Question: at which pressure does the volume per atom of CdTe (zinc blende) reach 32.1 Å³, within 0.2 Å³? We answer it with calculations using r2SCAN+D4 in VASP 6.6.1. The available settings are 0, 2, 4 and 8 GPa. There are no runs at any other setting.

The first run is at 0 GPa and gives 34.8 Å³.

The value so far is too high. Since pressure lowers the volume per atom, the next setting to try is 2 GPa, on the side that this points to. It gives 33.3 Å³.

A linear estimate from the last two runs gives about 3.6 GPa. The closest available setting is 4 GPa, and it gives 32.2 Å³.

That is close enough to 32.1 Å³, within the tolerance, so the search ends after three runs.